This memo records a search for the biaxial strain in the (001) plane at which ZrHf3O8 (Amm2) has a density of 8.94 g/cm³, within 0.02 g/cm³, using r2SCAN in the unnamed plane-wave code. Calculations can be carried out for 0, +1, +2 and +3 % only, and at no other setting.

Run 1 at +1 %: 9.22 g/cm³. Stretching a crystal usually lowers its density. With the value too high, this points to +3 % as the next setting. Result: 8.93 g/cm³. This is within tolerance of the target, and the search ends. Interpolating between the runs places the exact value of 8.94 g/cm³ near +2.93 %.